**Among crystals of space group P3m1, a crystal with the wanted minimum direct gap**

The minimum direct gap of 13 crystals of space group P3m1 is calculated one by one with rSCAN in GPAW until one comes within 0.06 eV of 2.22 eV. The calculations start from structures that had been relaxed beforehand with PBEsol.

The candidates are listed below together with their known mean atomic masses.

| candidate | mean atomic mass (u) |
|---|---|
| Ga3AlN4 | 36.52 |
| YScGaN3 | 40.93 |
| Zn2SeS | 60.45 |
| Y2AlInN4 | 46.96 |
| GaInN2 | 53.14 |
| ZnHgSeS | 94.25 |
| AlGa3In2N6 | 45.82 |
| AlGaInP3 | 50.74 |
| Si3Ge5 | 55.93 |
| YGa3N4 | 44.26 |
| YGa4BN6 | 38.55 |
| ScGaSb2 | 89.55 |
| ScGaAs2 | 66.13 |

Since earlier results for crystals of space group P3m1 show that those with a higher mean atomic mass mostly have a smaller minimum direct gap, the mean atomic mass of each candidate offered a guide to where its minimum direct gap would lie. For the first candidate, ScGaAs2, the calculated minimum direct gap is 1.29 eV. This is below the target, and YGa3N4 is chosen next for its lower mean atomic mass of 44.26 u. It yields 2.13 eV. The last two results, joined by a straight line, point to a mean atomic mass of about 41.92 u. Running YScGaN3 (40.93 u), the nearest remaining, gives 2.22 eV. This crystal is the one that was looked for, and the search ends after three runs.